**Selecting among crystals that contain nitrogen by band gap**

This section identifies which of 12 crystals that contain nitrogen reaches a band gap of 4.184 eV to within 0.100 eV. Each candidate is calculated in turn with PBEsol in GPAW. The calculations start from structures previously relaxed with PBE.

Below, each candidate is listed with its known mean atomic mass.

| candidate | mean atomic mass (u) |
|---|---|
| Sc4AlInN6 (Cm) | 33.81 |
| Sn3N4 (P6_3/m) | 58.88 |
| Al2GaBN4 (Pmm2) | 23.82 |
| Ti5NbC3N3 (P3m1) | 34.19 |
| ScInN2 (Cm) | 46.95 |
| Al3BN4 (Pm) | 18.47 |
| ScAlGaN3 (Imm2) | 30.61 |
| TaNbN (P4/nmm) | 95.95 |
| Zr3Ge3N8 (R3) | 43.12 |
| YIn3N4 (Cmmm) | 61.17 |
| ZnSiN2 (Pna2_1) | 30.37 |
| Ga2InB3P3N3 (P31m) | 35.14 |

Among crystals that contain nitrogen, a higher mean atomic mass mostly goes with a smaller band gap, according to earlier results. The search uses this trend.

Sn3N4 is calculated first and gives a band gap of 0.000 eV.

Since the result falls short of the target, the next candidate has a lower mean atomic mass. This is Al3BN4 (18.47 u), which gives 4.130 eV.

This matches the target of 4.184 eV, so the search ends with this crystal.